Finding the biaxial strain in the (001) plane for a target density in In6AsP5 (C222)

The task is to find the biaxial strain in the (001) plane that gives In6AsP5 (C222) a density of 4.75 g/cm³. The result may differ from the target by 0.01 g/cm³. Each run uses r2SCAN in VASP. The available settings are limited to -2.4, -1.2, 0, +1.2 and +2.4 %.

At 0 %, the first run gives 4.86 g/cm³.

At this point the value is too high. The relevant fact is that stretching a crystal usually lowers its density. This points to +2.4 % as the next setting. The run gives 4.76 g/cm³.

The result falls inside the tolerance. The search is complete.